This section determines, by PBE calculations in the unnamed plane-wave code, the biaxial strain in the plane normal to [001] that brings the pressure of AgCl (rock salt) to 0.48 GPa with a tolerance of 0.07 GPa. The available runs are restricted to -2.5, -2, -1.5, -0.5, +1, +1.5, +2, +2.5 and +3 %.

The search begins at −2.5 %, where the value is 0.86 GPa. It is known that stretching a crystal lowers the pressure in it. With the present value too high, the search therefore moves to −2 %, which returns 0.65 GPa. The last two points, joined by a straight line, meet the target at around −1.60 %. Taking the nearest available setting, −1.5 %, the result is 0.45 GPa. The target is reached to within tolerance, and the search ends.